Setting the band gap of Ta2O5 (Cmmm) by variation of strain along [010] under uniaxial stress

Task: find the strain along [010] under uniaxial stress at which Ta2O5 (Cmmm) has a band gap of 2.159 eV (tolerance 0.007 eV). Calculations are run with PBEsol in CP2K 2026.2. No settings other than -2, -1, 0, +1 and +2 % can be run.

Starting at 0 %, a value of 2.129 eV is found. Too low, but one run does not show which way to go. At -1 %, 2.091 eV is obtained. By a straight line through the two latest results, the target lies at about +0.8 %. The run at +1 %, nearest to it, gives 2.162 eV. This is within the tolerance, and the search ends.